For Cr2Al (I4/mmm), the strain along [110] under uniaxial stress is sought at which the volume per atom comes to 12.661 Å³ within 0.010 Å³. The runs use PBE in VASP. Calculations are available only at the following settings: -1, 0, +1 and +2 %.

The search begins at 0 %, with a result of 12.575 Å³. The value so far is too low. Since stretching a crystal usually gives it more volume, the next run uses +1 %, which gives 12.642 Å³. Moving further in the same direction, the run at +2 % gives 12.696 Å³. No available setting meets the target of 12.661 Å³. The results for the neighbouring settings +1 % and +2 % bracket it, but neither lies within the tolerance. The closest is +1 %, with 12.642 Å³. A straight line between the two results reaches the target at about +1.4 %.